We have 13 crystals of space group I-4. We want one with a minimum direct gap of 5.93 eV, give or take 0.20 eV. Each candidate is calculated in turn with PBE0@PBE in GPAW. Structure relaxation was done separately, with PBE. Each candidate's mean atomic mass is known in advance, as follows:

| candidate | mean atomic mass (u) |
|---|---|
| In2CdSe4 | 94.0 |
| SnCO4 | 32.5 |
| AlNO4 | 17.5 |
| AlGaAg2S4 | 55.1 |
| SiGeO4 | 27.5 |
| SnSiO4 | 35.1 |
| ZnIn2Se4 | 87.3 |
| HfSnS4 | 70.9 |
| SiO2 | 20.0 |
| HfSnO4 | 60.2 |
| Hf5SiN8 | 73.8 |
| Si5GeN8 | 23.2 |
| ZnAg2SiSe4 | 78.1 |

For crystals of space group I-4, mean atomic mass and minimum direct gap tend to move in opposite directions. A higher mean atomic mass mostly means a smaller minimum direct gap. This trend steers the search.

We start with In2CdSe4. The result is 2.31 eV. The last result is too low. So the next candidate has a lower mean atomic mass: AlGaAg2S4, at 55.1 u. It gives 3.27 eV. Below the target, so we move to a lower mean atomic mass. Si5GeN8 (23.2 u) yields 5.93 eV. Si5GeN8 meets the target, with 5.93 eV. The search took three runs.